Adjusting biaxial strain in the (100) plane to reach a target density for YSi (Cmcm)

At which biaxial strain in the (100) plane does the density of YSi (Cmcm) reach 4.642 g/cm³, within 0.020 g/cm³? I answer this with MACE-MPA-0 calculations in MACE 0.3.16. The workflow only runs at a fixed set of settings, so I can choose among -2.4, -1.2, 0, +1.2 and +2.4 % and no other values.

Starting at 0 %, I get 4.472 g/cm³. At this point the result was too low. It is known that stretching a crystal usually lowers its density, so the next run used -2.4 % and gave 4.633 g/cm³. With that, the target is met and no further runs are needed.